Finding the biaxial strain in the (0001) plane that gives VMnB2O6 (R-3) a target volume per atom

Using SevenNet-l3i5 in SevenNet, I searched for the biaxial strain in the (0001) plane that gives VMnB2O6 (R-3) a volume per atom of 9.871 Å³, within 0.020 Å³. I can give results for -1.6, -0.8, 0, +0.8 and +1.6 % only, since these are the settings at which runs are possible.

My first run is at 0 % and yields 9.706 Å³. The last result was too low. Since stretching a crystal usually gives it more volume, the target lies toward +1.6 %, and that run gave 9.871 Å³. This result is within the tolerance, which ends the search after two runs.